A target mean nearest-neighbour distance among crystals of four elements

Which of these 11 crystals of four elements has a mean nearest-neighbour distance of 1.90 Å, within 0.01 Å? We find out by calculating one candidate after another with SevenNet-0 in SevenNet.

The mean atomic mass of every candidate is already known:

| candidate | mean atomic mass (u) |
|---|---|
| LaMgInO4 (I4mm) | 48.9 |
| ZrTiPb2O6 (Fm-3m) | 64.9 |
| MgCoNi2C (P4/mmm) | 42.5 |
| In6AsPO8 (P23) | 57.7 |
| MgZnSi2O6 (R3) | 24.2 |
| SnPbTeO2 (I4mm) | 97.1 |
| Cd2Fe6CN (P4/mmm) | 58.6 |
| Li2TaNbO6 (C2/m) | 38.4 |
| La2YCu3O6 (C2/m) | 54.4 |
| LaMgAlO4 (I4mm) | 36.3 |
| Ba3GaPO7 (P6_3mc) | 52.1 |

In earlier results for crystals of four elements, mean atomic mass and mean nearest-neighbour distance mostly rise together: a higher mean atomic mass, a larger mean nearest-neighbour distance. That tells us where to look.

We start with In6AsPO8, which gives 2.02 Å. Since that is too high, we pick a crystal with a lower mean atomic mass, namely MgCoNi2C at 42.5 u. It gives 2.05 Å. MgCoNi2C moves us away from the target instead of toward it. The mean atomic mass alone does not settle it. We go on searching. Since that is too high, we pick a crystal with a lower mean atomic mass, namely MgZnSi2O6 at 24.2 u. It gives 1.83 Å. Join the last two results with a straight line and the target falls at a mean atomic mass near 30.0 u. We take LaMgAlO4, with 36.3 u, and get 1.90 Å. So this is the crystal we were looking for.